Which of 9 crystals of two elements has a Young's modulus of 21 GPa, within 4 GPa? The Young's modulus is calculated with SevenNet-0 in SevenNet 0.13.0, one candidate at a time.

The table lists the volume per atom of the candidates, as obtained in earlier calculations.

```
candidate           volume per atom (Å³)
RbF (rock salt)                    23.48
Al2Co (P-3m1)                      13.67
Ta2Mo3 (I4/mmm)                    16.78
Co3Cu (P-6m2)                      11.07
ScPd3 (Cu3Au type)                 16.18
BaGa5 (P6/mmm)                     23.27
SiO2 (P3_121)                      13.37
PdTe (NiAs type)                   22.24
HgS (zinc blende)                  27.14
```

In earlier results for crystals of two elements, the Young's modulus is mostly lower when the volume per atom is larger. This relation is used to select the next candidate.

First, ScPd3 is calculated. Its Young's modulus is 110 GPa.

This is above the target, so the next candidate has a larger volume per atom: HgS, with a volume per atom of 27.14 Å³. It gives 24 GPa.

This matches the target within the tolerance, so this crystal is the one sought.